## Searching crystals that contain germanium for a chosen transverse speed of sound

The search ran over 9 crystals that contain germanium, looking for a transverse speed of sound of 3.29 km/s within 0.10 km/s. Candidates were calculated one after another with MACE-MPA-0 in MACE 0.3.16.

From earlier calculations we already had the volume per atom of each candidate, listed below.

| candidate | volume per atom (Å³) |
|---|---|
| Ni3Si2Ge (Pmmn) | 12.101 |
| Ta12GaGe3 (Fm-3) | 16.626 |
| GePb3C2 (Cm) | 22.673 |
| Ta12Ga3Ge (Fm-3) | 16.667 |
| GeO2 (P3_221) | 14.367 |
| Si7GeSnC7 (R3m) | 12.334 |
| GeSnPb5C5 (Cm) | 20.238 |
| Mo3Si4Ge2 (C2) | 14.070 |
| ZrHfSiGeSe8 (I-4) | 22.981 |

We relied on a trend from earlier results for crystals that contain germanium: a larger volume per atom mostly came with a lower transverse speed of sound. We started with Si7GeSnC7, which gave 4.56 km/s. Since the result was above the target, we moved to a larger volume per atom and took Ta12Ga3Ge (16.667 Å³), which gave 2.16 km/s. Joining the last two results with a straight line, we put the target at a volume per atom of roughly 14.627 Å³. We took GeO2, the closest one left at 14.367 Å³, and got 2.54 km/s. Since the result was below the target, we moved to a smaller volume per atom and took Mo3Si4Ge2 (14.070 Å³), which gave 4.41 km/s. So this is where the search ended. From the results so far and the rule we followed, the crystal we wanted should have had a volume per atom between 14.070 Å³ and 14.367 Å³, but none of the untried candidates fell in that range. The closest we got was GeO2, at 2.54 km/s, and that was after four runs.